For Sr2TiO4 (I4/mmm), we search for the biaxial strain in the (100) plane that brings the density to 5.04 g/cm³, within 0.01 g/cm³. Each run uses PBEsol in the unnamed plane-wave code. Only the settings -1.5, -0.75, 0, +0.75 and +1.5 % are available for a run, and the search stays within them.

The search begins at 0 %, which gives 5.09 g/cm³.

At this point the value is too high. The next run uses +0.75 %, because stretching a crystal usually lowers its density, and it gives 5.04 g/cm³. The search ends here, since the result matches 5.04 g/cm³ within the tolerance.